Among 10 single layers that contain nitrogen, a crystal with an electron affinity of 1.629 eV, within 0.100 eV, was sought. The electron affinity was calculated for one candidate at a time with r2SCAN in VASP. Values of the band gap from earlier calculations are collected below for all candidates.

| candidate | band gap (eV) |
|---|---|
| AlBN2 | 3.9 |
| ZrNCl | 2.2 |
| B2AsN | 1.5 |
| AlB2N3 | 4.4 |
| AlN | 3.5 |
| GaN | 2.7 |
| B3P2N | 1.2 |
| AlB3N4 | 4.6 |
| Ga3P2N | 1.7 |
| Al3BN4 | 3.5 |

For single layers that contain nitrogen, earlier results indicate that the electron affinity tends to be smaller when the band gap is larger. This was used to select the next candidate. Starting with GaN, the electron affinity comes out as 2.829 eV. Too high. Moving to a larger band gap, the next candidate is AlBN2 (3.9 eV), which yields 1.631 eV. This crystal meets the criterion, and the search stops here.